The question now is which of 8 crystals of space group R3m that contain fluorine has a transverse speed of sound of 2.257 km/s, to within 0.030 km/s. I calculate the transverse speed of sound with SevenNet-0 in SevenNet 0.13.0, one candidate at a time. Earlier calculations give me the mean nearest-neighbour distance for each candidate, as follows.

| candidate | mean nearest-neighbour distance (Å) |
|---|---|
| SrEuNF | 2.5598 |
| CaHfO2F2 | 2.1590 |
| CaZrO2F2 | 2.1894 |
| Ca2ClF3 | 2.3824 |
| LuYO2F2 | 2.2897 |
| SrCaNF | 2.5280 |
| Pb2ClF3 | 2.5598 |
| CaTiO2F2 | 2.0821 |

Earlier results tell me that, for crystals of space group R3m that contain fluorine, the transverse speed of sound mostly goes down when the mean nearest-neighbour distance goes up. This guides which candidate I try next. I start with LuYO2F2, whose transverse speed of sound comes out at 2.970 km/s. Too high, then. I move to SrCaNF, whose mean nearest-neighbour distance is larger at 2.5280 Å, and get 2.603 km/s. The result is too high. The next candidate should have a larger mean nearest-neighbour distance, so I take SrEuNF, with 2.5598 Å, and obtain 2.274 km/s. The result lies within the tolerance of the target, which makes this the crystal I wanted.